# Tuning the volume per atom of Ta2C (CdI2 type) by strain along [0001] under uniaxial stress

Target: volume per atom of Ta2C (CdI2 type) equal to 13.848 Å³ ± 0.010 Å³, varying the strain along [0001] under uniaxial stress. Method: PBEsol, run in the unnamed code. The set of permitted settings is restricted to 0, +1, +2 and +3 %.

The search begins at 0 %, where the value obtained is 13.611 Å³.

Present result: too low. Relevant relation: stretching a crystal usually gives it more volume. Next setting: +2 %. Result at +2 %: 13.762 Å³.

The linear estimate based on the last two runs is +3.1 %. At +3 %, the nearest setting available, the result is 13.842 Å³.

With this result the target of 13.848 Å³ is reached within the tolerance, and the search stops.